Here are 8 crystals of space group P-4m2 that contain carbon. We want one whose elastic constant C11 comes to 200.61 GPa, within 20.00 GPa. Candidates are calculated one after another with PET-OMAD-S in UPET. Previous work has computed the volume per atom for each candidate. The table collects these values.

| candidate | volume per atom (Å³) |
|---|---|
| LuMgAlC2 | 14.76 |
| SiC3 | 7.93 |
| GeC3 | 8.52 |
| SiPb2C | 23.59 |
| VSi5C6 | 10.53 |
| GeSiC2 | 11.09 |
| GeSn2Pb4C | 30.91 |
| SnC3 | 10.15 |

Among crystals of space group P-4m2 that contain carbon, a larger volume per atom usually goes with a lower elastic constant C11. The search uses this as a guide.

We start with VSi5C6. The calculation gives 427.11 GPa.

The result is too high. The next pick is SiPb2C, with a larger volume per atom of 23.59 Å³. It returns 104.33 GPa.

The result is too low. The next pick is LuMgAlC2, with a smaller volume per atom of 14.76 Å³. It returns 227.36 GPa.

The search ends here without a match. Judging by the results so far and the rule that guided the search, the wanted crystal should have a volume per atom between 14.76 Å³ and 23.59 Å³. None of the untried candidates falls in that range. The closest result came from LuMgAlC2, with 227.36 GPa.